Finding a crystal with a set elastic constant C44 among crystals of space group Fm-3m

Runs with HSE06 in the unnamed plane-wave code are used to find a crystal with an elastic constant C44 of 104.0 GPa, within 5.0 GPa. There are 9 crystals of space group Fm-3m to choose from, and they are calculated one at a time. Previous calculations provide the mean nearest-neighbour distance of all candidates. The table below lists them.

| candidate | mean nearest-neighbour distance (Å) |
|---|---|
| TiRh7 | 2.679 |
| Ba2TaGaO6 | 2.168 |
| SrMnF6 | 1.876 |
| TiPd7 | 2.759 |
| MgMnF6 | 1.819 |
| CaMnF6 | 1.855 |
| Ba2TiTaO6 | 2.183 |
| BaMnF6 | 1.899 |
| CaSiF6 | 1.760 |

Within crystals of space group Fm-3m, the elastic constant C44 is mostly higher where the mean nearest-neighbour distance is larger. This rule from earlier results directs the search.

1. BaMnF6 is calculated first. It gives 5.5 GPa.
2. The value is below the target. The next candidate should have a larger mean nearest-neighbour distance. Ba2TiTaO6 has 2.183 Å, and it gives 106.0 GPa.

The target of 104.0 GPa is reached within the tolerance. This crystal is the answer, found after two runs.